Among 13 crystals of space group I-4m2 that contain phosphorus, the aim was a minimum direct gap of 0.25 eV to within 0.06 eV. Each candidate was calculated in turn with PBE in Quantum ESPRESSO. Each candidate's volume per atom, taken from earlier calculations, is given in the table.

```
candidate  volume per atom (Å³)
Ga3AsP2                   21.74
B3PN2                      7.73
AlIn2As2P                 26.36
Ga5AsP4                   21.35
AlGa2As2P                 22.68
AlIn2SbP2                 27.18
AlIn2P3                   24.36
AlGa4P5                   20.84
In2BP3                    20.75
Ga2InAsP2                 23.59
Al2Ga3P5                  20.90
Sc2AsPO8                  11.45
Al2GaAs2P                 22.65
```

Among crystals of space group I-4m2 that contain phosphorus, earlier results had shown that the minimum direct gap was mostly smaller where the volume per atom was larger. We used this to pick candidates. The minimum direct gap of B3PN2, the first candidate, was 1.66 eV. The result was above the target, so Sc2AsPO8 came next, at a larger volume per atom of 11.45 Å³. It gave 3.91 eV. Against the rule, the result for Sc2AsPO8 was further from the target. Factors other than the volume per atom played a part, and the search went on. To bring the value down, we picked AlIn2SbP2, with a larger volume per atom of 27.18 Å³, and obtained 0.25 eV. It met the target of 0.25 eV, so no further crystals were examined.